The aim is the biaxial strain in the (10-10) plane at which the mean nearest-neighbour distance of Si5Ge2SnC4 (P3m1) comes to 2.0122 Å, within 0.0020 Å. The runs use PBE in CP2K 2026.2. Calculations are available only at -1.5, 0, +1.5 and +3 %.

The first run, at 0 %, gives 1.9907 Å.

So far the result is too low. Because stretching a crystal usually moves its atoms apart, the search moves to +1.5 %. The result there is 2.0030 Å.

A straight line through the last two runs reaches the target at about +2.6 %. The nearest available setting, +3 %, gives 2.0118 Å.

This matches the target within the tolerance. The search ends here, after three runs.